Searching among crystals of space group P3m1 that contain antimony for a target volume per atom

Among 9 crystals of space group P3m1 that contain antimony, we look for a volume per atom of 29.297 Å³, within 0.500 Å³, by computing one candidate at a time with PBEsol in the unnamed plane-wave code.

All candidates come with a known mean atomic mass, given in the following table.

```
candidate    mean atomic mass (u)
AgPdSnSb                   113.69
In3Sb2As                   110.48
Al2GaSb3                    81.49
AlGa5SbN5                   47.28
Ga6SbP5                     57.91
Ga4B2Sb3As3                 74.21
InSbAsN                     81.38
Li3Ag3SbAs                  67.64
Ga2In4Sb5P                 103.21
```

Earlier results for crystals of space group P3m1 that contain antimony show that those with a higher mean atomic mass mostly have a larger volume per atom, and this guides the choice of candidates.

For InSbAsN, the first candidate, the calculation gives 22.288 Å³.

Since the result is too low, the next candidate has a higher mean atomic mass. In3Sb2As (110.48 u) gives 32.462 Å³.

From a straight line through the two most recent results, the target corresponds to a mean atomic mass of about 101.43 u. The closest remaining crystal is Ga2In4Sb5P (103.21 u), with a result of 30.968 Å³.

The value exceeds the target. We therefore choose Al2GaSb3, whose mean atomic mass is lower at 81.49 u, and obtain 28.968 Å³.

This crystal fulfils the criterion, which concludes the search.